### The formation energy of crystals that contain strontium: a screening study

This search looks among 8 crystals that contain strontium for a formation energy of -0.76 eV/atom within 0.08 eV/atom. Candidates are taken one by one, and each is calculated with WC in GPAW 26.7.0.

The table below gives the volume per atom for each candidate, taken from earlier calculations.

| candidate | volume per atom (Å³) |
|---|---|
| BaSrTi2O6 (R3m) | 12.340 |
| SrAg2Se2 (P-3m1) | 23.815 |
| Sr3SO2 (P-3m1) | 19.816 |
| BaSrTe2O6 (Pm) | 17.183 |
| Sr2SiO4 (I4/mmm) | 11.966 |
| SrTaNO2 (P4mm) | 13.323 |
| SrPH (R3m) | 20.037 |
| BaSrZnWO6 (F-43m) | 12.870 |

We can use a trend from earlier results for crystals that contain strontium: those with a larger volume per atom mostly show a higher formation energy.

The search begins with SrTaNO2, for which the formation energy is -2.44 eV/atom. The value is too low. SrPH, whose volume per atom is larger at 20.037 Å³, comes next and gives -0.78 eV/atom. This crystal therefore meets the target of -0.76 eV/atom, and the search is complete.